**The biaxial strain in the (0001) plane that gives LaLuAl2O6 (R3) a chosen volume per atom**

For LaLuAl2O6 (R3), the volume per atom depends on biaxial strain in the (0001) plane. The aim is a value of 10.688 Å³, within 0.010 Å³. The calculations are done with CHGNet 0.3.0 in the chgnet package. The settings at which a calculation may be performed are restricted to -0.5, 0, +0.5 and +1 %.

A first calculation at +0.5 % gives 10.834 Å³. So far the result was too high. It is known that stretching a crystal usually gives it more volume. That pointed to -0.5 % as the next setting. The run gave 10.690 Å³. The value is close enough to the target. No further runs are needed.